The task is to find the share of Nb replaced by Ta at which Nb3WO8 (C2/m) has a density of 8.05 g/cm³, within 0.20 g/cm³. The calculations use PBE in SIESTA 5.4.2. The available settings are limited to 0, 33.3, 66.7 and 100 %.

A first calculation at 66.7 % yields 8.98 g/cm³. The result lies above the target. The direction is not yet known from a single run. A second run at 33.3 % gives 7.95 g/cm³. This is within the tolerance. The search ends.